We want to find, among 10 crystals that contain strontium, one with a shear modulus of 95 GPa (within 3 GPa). Each candidate is calculated in turn using MACE-MPA-0 in MACE.

From earlier calculations, the formation energy of each candidate is already known:

| candidate | structure | formation energy (eV/atom) |
|---|---|---|
| Ba2SrHf3O9 | P-3m1 | -3.524 |
| SrSnPb | P6_3/mmc | -0.411 |
| BaSrAl4Ga4 | C2/m | -0.381 |
| SrHgPI | Pmm2 | -0.751 |
| SrCaCu2O4 | P4/mmm | -1.883 |
| SrGeS3 | cubic perovskite | -0.770 |
| SrCaZnN2 | Cmcm | -0.657 |
| NaSr6LiIr2O12 | R32 | -2.254 |
| SrZrNi2Sb2 | R3m | -0.675 |
| BaSr2Sn3O9 | Cmmm | -2.336 |

To choose the next candidate, it helps that for crystals that contain strontium a higher formation energy has mostly gone with a lower shear modulus in earlier results.

First up is SrGeS3, and its shear modulus is 23 GPa. That falls short, so the next candidate is Ba2SrHf3O9, with a lower formation energy of -3.524 eV/atom. Its result is 97 GPa. That is within tolerance, so this crystal is the answer to the search.